**Ga4TeSe3 (P3m1) and the share of Se replaced by Cl needed for a target distance to the site's neighbours**

At which share of Se replaced by Cl does the distance to the site's neighbours of Ga4TeSe3 (P3m1) reach 2.585 Å, within 0.003 Å? Calculations with PBE+D3(BJ) in the unnamed code answer this. Only the settings 0, 3.7, 8.33 and 16.67 % are available for calculation.

A first calculation at 16.67 % yields 2.686 Å.

No setting lies past the first one, and that first run gives a value that is too high. The search therefore turns to the remaining side and tries 3.7 %, which produces 2.585 Å.

This result lies close enough to the target of 2.585 Å, and the search ends after two runs.